Calculations with AM05 in SIESTA are used, one candidate at a time, to find which of 11 crystals of space group P4/mmm has a volume per atom of 29.20 Å³ to within 0.70 Å³.

Each candidate's mean atomic mass is known in advance, as the following table shows.

| candidate | mean atomic mass (u) |
|---|---|
| Zn2SO | 44.70 |
| Mg2ZrSnO6 | 35.45 |
| HfSF2 | 62.14 |
| SrTi2PbO6 | 48.65 |
| TiSF2 | 29.48 |
| La6MgInC2 | 99.66 |
| ZrSF2 | 40.32 |
| CaSnBi2 | 144.19 |
| In2TeS | 97.32 |
| BaSr2Sn3O9 | 54.18 |
| Cs2PdCl4 | 73.43 |

The choice of the next candidate draws on earlier results for crystals of space group P4/mmm: there, a higher mean atomic mass mostly accompanies a larger volume per atom.

1. For Zn2SO, the first candidate, the volume per atom comes out as 12.86 Å³.
2. With the value too low, La6MgInC2 follows, having a higher mean atomic mass of 99.66 u. It gives 28.40 Å³.
3. Next comes CaSnBi2, chosen for its higher mean atomic mass of 144.19 u because the last result was too low, and it yields 29.29 Å³.

Here the tolerance is met, and this crystal is the one that was looked for.